We now use VASP and r2SCAN to find out at what biaxial strain in the (110) plane the strain normal to the plane of SiGe2 (I-4m2) comes to -1.4 %, allowing a tolerance of 0.1 %. You cannot pick any setting you like, though. A run can be carried out at -2, -1, +1 and +2 % only.

We begin at -2 %, which gives 1.4 %. With the value currently too high, we can use the fact that a crystal that is stretched in a plane usually gets thinner across it. This points us to -1 %, which gives 0.7 %. A linear estimate from the last two runs points to about +2.0 %. The nearest setting we can use is +2 %, and it gives -1.4 %. This is near enough to -1.4 %, so we stop after three runs.

To sum up, the following table gathers the runs described so far, listed in the order in which they were done.

| strain (%) | normal strain (%) |
|---|---|
| -2 | 1.4 |
| -1 | 0.7 |
| 2 | -1.4 |